The task: find which of 10 crystals of space group P3m1 reaches a Young's modulus of 142.7 GPa, within 3.0 GPa, calculating one candidate at a time with EAM in LAMMPS 22 Jul 2025. The table lists the mean nearest-neighbour distance of each candidate from earlier calculations.

\begin{tabular}{lr}
\hline
candidate & mean nearest-neighbour distance (Å) \\
\hline
Co5CuAg2 & 2.5504 \\
CoNi2Pd & 2.5163 \\
Fe3Co10Pd & 2.5040 \\
Fe2Co5Pd3 & 2.5338 \\
AlNiCu2 & 2.5462 \\
CoCu2Ag & 2.5708 \\
TaFe8W3 & 2.5013 \\
Fe2Co5Pt3 & 2.5248 \\
Fe2Co5Ni3 & 2.5026 \\
TiAlCu & 2.7231 \\
\hline
\end{tabular}

The choice is guided by earlier results for crystals of space group P3m1: where the mean nearest-neighbour distance is larger, values of Young's modulus are mostly lower. The first candidate is TiAlCu, with a Young's modulus of 88.0 GPa. Too low. Moving to a smaller mean nearest-neighbour distance, the next candidate is CoCu2Ag (2.5708 Å), which yields 92.5 GPa. The value is too low, so Fe3Co10Pd is tried next for its smaller mean nearest-neighbour distance of 2.5040 Å. It gives 144.0 GPa. The search therefore ends here with the crystal sought.